Finding the shear strain between [1-100] and [11-20] that gives WMoSe4 (P-6m2) a chosen mean nearest-neighbour distance

At which shear strain between [1-100] and [11-20] does the mean nearest-neighbour distance of WMoSe4 (P-6m2) reach 2.5358 Å, within 0.0009 Å? Calculations with GFN1-xTB in tblite answer this. Only 0, +1.2, +2.4 and +3.6 % are possible as settings for the runs.

The search starts at 0 %. The result is 2.5474 Å. An end setting was tried first, and the value it gave lies above the target. The remaining candidates are therefore all on one side. +2.4 % is next and yields 2.5383 Å. A linear estimate from the last two runs points to about +3.1 %. The closest setting on offer is +3.6 %. It gives 2.5338 Å. The target of 2.5358 Å lies between the results for +2.4 % and +3.6 %, which are neighbouring settings. Neither result is within the tolerance. The closer one is +3.6 %, with 2.5338 Å. A straight line between the two results reaches the target at about +3.1 %.

For reference, the runs described so far are listed below in their original order.

| strain (%) | mean nearest-neighbour distance (Å) |
|---|---|
| 0 | 2.5474 |
| 2.4 | 2.5383 |
| 3.6 | 2.5338 |